Finding the biaxial strain in the (001) plane at which ZnCd2Te2S (Imm2) reaches a target volume per atom

This section asks which biaxial strain in the (001) plane gives ZnCd2Te2S (Imm2) a volume per atom of 27.386 Å³, within 0.030 Å³, and answers it with LDA calculations in GPAW. Calculations can be done at -2, -1, 0, +1 and +2 % and at no other setting.

Starting at +1 %, the result is 27.538 Å³. It is known that stretching a crystal usually gives it more volume. With the current value too high, the search continues at −1 %, which yields 27.190 Å³.

A straight line through the last two runs reaches the target at about +0.1 %. The nearest setting available is 0 %, which gives 27.373 Å³. This agrees with 27.386 Å³ to within the tolerance, and the search is complete.

For reference, the runs are listed below in the sequence in which they were performed.

```
strain (%)  volume per atom (Å³)
1                         27.538
−1                        27.190
0                         27.373
```